Problem: at which pressure does the lattice parameter c of Ta3VO10 (Pm) reach 12.3823 Å, within 0.0200 Å? Calculations with r2SCAN in VASP 6.6.1 answer this. The set of settings for which results can be obtained is limited to 0, 5, 10, 15 and 20 GPa.

The search begins at 0 GPa, where the value is 12.7278 Å.

The current result is too high. It is known that pressure usually shortens the lattice parameters. The search therefore moves to 5 GPa, which yields 12.6477 Å.

A straight line through the last two runs reaches the target at about 21.6 GPa. The nearest available setting is 20 GPa, which gives 12.3901 Å.

The tolerance is met, so no further run is needed.